Which pressure gives Ge6Te3Se2S (C2/m) a mean nearest-neighbour distance of 2.8081 Å within 0.0009 Å? Calculations with r2SCAN in VASP 6.6.1 answer this. The accessible settings are limited to 0, 0.5, 1 and 1.5 GPa.

Starting from 0 GPa gives 2.8210 Å. The value so far is too high. Since pressure usually brings the atoms closer together, the next run uses 0.5 GPa, which gives 2.8106 Å. The last step helped but fell short. The run at 1 GPa, further along, gives 2.8080 Å. With the result this close to 2.8081 Å, within the tolerance, no further runs are needed. The search took three runs. Between the runs, interpolation gives about 0.981 GPa for exactly 2.8081 Å.